Screening crystals that contain manganese by volume per atom

The task is to find, among 11 crystals that contain manganese, a crystal with a volume per atom of 9.324 Å³, to within 0.300 Å³. Each candidate is calculated separately with PBEsol in the unnamed plane-wave code.

The mean atomic mass of every candidate is already known and is listed below.

| candidate | structure | mean atomic mass (u) |
|---|---|---|
| MnCoB2 | I-4m2 | 34 |
| MnZnGe | P4/nmm | 64 |
| Li6MnO4 | P6_3mc | 15 |
| SmMn2Si2 | I4/mmm | 63 |
| Ti3TaMn4 | C2/m | 68 |
| NaMnPO4 | Pnma | 25 |
| NbMnTlCo | F-43m | 103 |
| VMnO4 | Cmmm | 28 |
| Mn3Ni2Si | Fd-3m | 52 |
| MnO | R-3m | 35 |
| MnCrBi2 | Pnnm | 131 |

The search is guided by earlier results for crystals that contain manganese: where the mean atomic mass is higher, the volume per atom is mostly larger too.

We start with Mn3Ni2Si and obtain a volume per atom of 12.101 Å³.

Since the value is above the target, the next choice is NaMnPO4, whose mean atomic mass is lower at 25 u. The result is 11.784 Å³.

The result exceeds the target. We pick a crystal with a lower mean atomic mass, Li6MnO4 at 15 u, and obtain 9.270 Å³.

This crystal meets the target of 9.324 Å³, and the search stops here.